The search covers 10 crystals of space group P-4m2, looking for a maximum zone-centre phonon frequency without LO shift of 145.76 cm⁻¹ within 20.00 cm⁻¹. I calculated the maximum zone-centre phonon frequency without LO shift for one candidate at a time, with PBEsol in the unnamed plane-wave code. We already have the mean nearest-neighbour distance of each candidate from previous calculations. They are:

| candidate | mean nearest-neighbour distance (Å) |
|---|---|
| YTaO4 | 2.094 |
| Ga2SbAs | 2.522 |
| LaTaO4 | 2.156 |
| Hg4Te3Se | 2.765 |
| GeSn4C3 | 2.259 |
| Zn3CdSe4 | 2.468 |
| Zn4Te3Se | 2.566 |
| ZnCdTe2 | 2.683 |
| Ti2Pt2SiGe | 2.538 |
| ScTaO4 | 2.010 |

Earlier results for crystals of space group P-4m2 show that those with a larger mean nearest-neighbour distance mostly have a lower maximum zone-centre phonon frequency without LO shift. That gives a sensible way to choose which candidate to try. For the first run I took ZnCdTe2, and the result is 171.42 cm⁻¹. Too high, so the next choice is a crystal whose mean nearest-neighbour distance is larger. That is Hg4Te3Se, at 2.765 Å, and it comes out at 148.25 cm⁻¹. This crystal is the answer, since its result is within the tolerance of the target.